Matching a required density of MgZnTe2 (P-4m2) through the biaxial strain in the (001) plane

I wanted to know at which biaxial strain in the (001) plane the density of MgZnTe2 (P-4m2) would come to 4.584 g/cm³, within 0.005 g/cm³. This was worked out with PET-MAD-S 1.6 calculations in UPET. Calculations could be done only for the settings 0, +1, +2 and +3 %, and no values between or beyond these were available.

A first run was made at 0 %. It gave 4.619 g/cm³.

At this point the value was too high. From physics, stretching a crystal usually lowers its density. Following this, +2 % was run next and gave 4.549 g/cm³.

A linear estimate from the last two runs put the target at about +1.0 %. The closest setting available was +1 %, and the run there gave 4.582 g/cm³.

As this was close enough to 4.584 g/cm³, the search was finished.